### Screening crystals of two elements for a target volume per atom

We search 9 crystals of two elements for one with a volume per atom of 14.30 Å³, give or take 1.00 Å³, running MACE-MPA-0 in MACE for one candidate at a time. The table below gives the mean atomic mass, known in advance, for each candidate.

| candidate | mean atomic mass (u) |
|---|---|
| CoSi2 (P6/mmm) | 38.37 |
| GaPb2 (I4/mmm) | 161.37 |
| NbP (NiAs type) | 61.94 |
| SiGe15 (Pm) | 69.85 |
| TaP (I4_1md) | 105.96 |
| Si7Pb (R3m) | 50.47 |
| BaTe (rock salt) | 132.47 |
| KI (CsCl type) | 83.00 |
| Al6Fe (Cmcm) | 31.11 |

The choice follows a trend from earlier results: in crystals of two elements, the mean atomic mass and volume per atom mostly rise together, so a higher mean atomic mass points to a larger volume per atom.

TaP goes first, with a volume per atom of 15.50 Å³. We need a lower value and turn to KI, with a lower mean atomic mass of 83.00 u. It returns 41.13 Å³. KI breaks the expected trend and moves the value away from the target. We note that the mean atomic mass is not everything and continue. We need a lower value and turn to Al6Fe, with a lower mean atomic mass of 31.11 u. It returns 14.84 Å³. That settles it. This crystal is the one sought, found after three runs.